### Finding the pressure that gives Y2TaNbO8 (Immm) a target minimum direct gap

Goal: a minimum direct gap of 2.27 eV for Y2TaNbO8 (Immm), within 0.01 eV, by varying the pressure. All runs use PBE in SIESTA. Only the settings 0, 5, 10 and 20 GPa are available for runs.

The search starts at 20 GPa with a result of 2.50 eV. The first run was made at an end of the range, and its value exceeds the target. This leaves settings on one side only, and 5 GPa, run next, gives 2.32 eV. Drawing a straight line through the last two runs puts the target at about 0.8 GPa. The run at 0 GPa, nearest to it, gives 2.27 eV. With this result inside the tolerance, the search for 2.27 eV is complete.

Each run from this workflow appears below, in the sequence in which it was made.

| pressure (GPa) | minimum direct gap (eV) |
|---|---|
| 20 | 2.50 |
| 5 | 2.32 |
| 0 | 2.27 |